Target: a band gap of 4.839 eV, within 0.200 eV. Candidates: 12 crystals that contain aluminium. Each is calculated in turn with HSE06@PBE in GPAW. Before these calculations, each structure was relaxed with PBEsol.

Candidates with their known mean atomic mass:

| candidate | mean atomic mass (u) |
|---|---|
| AlGa5P4N2 (Cm) | 44.0 |
| GaAl3N4 (Cm) | 25.8 |
| Al2In3P5 (Cm) | 55.3 |
| AlGa4N5 (I-4) | 37.6 |
| AlIn3P4 (P-4m2) | 61.9 |
| AlGa3In2N6 (P3m1) | 45.8 |
| Li4TaAlO6 (Amm2) | 27.6 |
| Mg3Al2Si3N8 (Pm) | 20.2 |
| Al4In2As5P (Cm) | 61.9 |
| Al2GaIn2Sb5 (Imm2) | 96.2 |
| AlGaS3 (R-3) | 38.6 |
| Y3AlIn4N8 (C222) | 54.1 |

The choice is guided by earlier results for crystals that contain aluminium: where the mean atomic mass is higher, the band gap is mostly smaller.

AlGa3In2N6 comes first. Its band gap is 1.622 eV.

Too low. Next comes GaAl3N4, with a lower mean atomic mass of 25.8 u. Result: 4.856 eV.

The result lies within the tolerance, so this is the crystal being sought.